## Adjustment of the band gap of CuPN2 (I-42d) by variation of biaxial strain in the (110) plane

This section determines the biaxial strain in the (110) plane required for CuPN2 (I-42d) to reach a band gap of 6.558 eV within 0.005 eV. All runs were performed in VASP at the CAM-B3LYP level. The geometries were taken from an earlier relaxation with r2SCAN. The runs are restricted to the settings -2.4, -1.6, -0.8 and 0 %.

Starting at 0 % gave 6.587 eV. The first run was made at the extreme end of the available settings, and its result was too high. Only settings on one side therefore remain, and −0.8 % was taken next. It gave 6.561 eV. The required value of 6.558 eV is reproduced within the tolerance. No further settings were tried.